It is to be determined at which biaxial strain in the (010) plane the in-plane stress of HfSnPb2O6 (Pmm2) reaches 4.141 GPa, within 0.500 GPa. This is answered by calculations with PBE in VASP 6.6.1. Only the settings -2, -1, +1 and +2 % are available for runs.

A first calculation at +1 % yields 2.217 GPa.

Because more stretching needs more tensile stress and the current value is too low, +2 % is chosen for the next run. It yields 4.232 GPa.

This is within the tolerance around the target of 4.141 GPa, and the search is ended after two runs.

The setting at which exactly 4.141 GPa would be reached is estimated at about +1.95 % by interpolating between the runs.